**Searching crystals of three elements for a crystal with a given effective hole mass**

Target: an effective hole mass of 0.52 mₑ, within 0.04 mₑ, among 15 crystals of three elements. Each candidate is calculated with LDA in FLEUR MaX-R8.1, one after the other. Before these calculations, all structures had been relaxed with PBEsol.

For each candidate, the minimum direct gap is already known from earlier calculations:

| candidate | structure | minimum direct gap (eV) |
|---|---|---|
| Ga3AlN4 | Pm | 2.423 |
| NaNbSe2 | P6_3/mmc | 1.172 |
| ZnCdSe2 | P-4m2 | 0.586 |
| Li2PtH4 | I4/mmm | 2.218 |
| Hg2IBr | I4mm | 2.088 |
| Al2GaN3 | I-4m2 | 3.233 |
| ZnGeN2 | R-3m | 0.951 |
| Y2Se2O | Pnma | 1.552 |
| ZrPdGe | half-Heusler | 1.219 |
| BaBrF | P4/nmm | 4.571 |
| KHgTe | C2/m | 0.463 |
| LiBeSb | P4/nmm | 0.869 |
| Ca3BiN | Pm-3m | 0.303 |
| TaAgO3 | cubic perovskite | 2.139 |
| MgZnO2 | P-4m2 | 1.930 |

Among crystals of three elements, a larger minimum direct gap mostly goes with a larger effective hole mass, according to earlier results. This guides the choice of candidates.

First calculated is Al2GaN3. Its effective hole mass comes out as 0.61 mₑ.

With the value too high, Li2PtH4 follows, with a smaller minimum direct gap of 2.218 eV. It yields 0.99 mₑ.

Contrary to the rule of thumb, Li2PtH4 lies further from the target, which shows that minimum direct gap alone does not decide. The search goes on. To lower the result, the search moves to a smaller minimum direct gap, choosing LiBeSb (0.869 eV). Its result is 0.23 mₑ.

Drawing a straight line through the last two results places the target near a minimum direct gap of 1.384 eV. Next is ZrPdGe (1.219 eV), which gives 0.52 mₑ.

The result is close enough to the target, and the search stops at this crystal.